The aim is to find which of 12 crystals that contain nitrogen has a minimum direct gap of 1.430 eV, to within 0.100 eV. The minimum direct gap is calculated with r2SCAN+SOC in the unnamed code, one candidate at a time.

For each candidate, the mean nearest-neighbour distance is already known from previous calculations and is tabulated below.

| candidate | structure | mean nearest-neighbour distance (Å) |
|---|---|---|
| ZnSnN2 | Pna2_1 | 2.049 |
| Sc3Ga5N8 | P3m1 | 1.975 |
| Si3N4 | P6_3/m | 1.732 |
| Ga3AlN4 | P3m1 | 1.923 |
| GaAlN2 | P4/mmm | 2.066 |
| GaN | rock salt | 2.108 |
| MgWN2 | P6_3/mmc | 2.129 |
| AgCSN | R3m | 1.544 |
| Al3Ga5N8 | P3m1 | 1.914 |
| GaAlN2 | P3m1 | 1.906 |
| ScIn2BN4 | P3m1 | 1.919 |
| InN | rock salt | 2.327 |

For crystals that contain nitrogen, previous results indicate that the mean nearest-neighbour distance and the minimum direct gap tend to move in opposite directions, a larger mean nearest-neighbour distance mostly accompanying a smaller minimum direct gap. The next candidate is chosen with this in mind. For Ga3AlN4, the first candidate, the minimum direct gap comes out at 2.799 eV. The value is too high. A crystal with a larger mean nearest-neighbour distance is taken next, MgWN2 (2.129 Å), and gives 1.684 eV. The result is above the target, which points to a crystal with a larger mean nearest-neighbour distance. InN, whose mean nearest-neighbour distance is 2.327 Å, gives 1.248 eV. The search was closed after three runs without a match. On the results so far and the rule guiding the search, the crystal sought should have a mean nearest-neighbour distance between 2.129 Å and 2.327 Å, yet none of the untried candidates falls within that interval. The closest value found was that of InN, at 1.248 eV.